Runs with PBE in Quantum ESPRESSO were used to locate the biaxial strain in the (001) plane at which the density of Nb2SiC (P4/mmm) equals 6.523 g/cm³ to within 0.020 g/cm³. Runs are restricted to the following settings: -2, -1, 0, +1 and +2 %.

Starting at 0 %, the result is 6.619 g/cm³. So far the value is too high. The next setting follows from the fact that stretching a crystal usually lowers its density, which points to +1 %. Its result is 6.511 g/cm³. The value is acceptably close to 6.523 g/cm³, so no further runs are needed.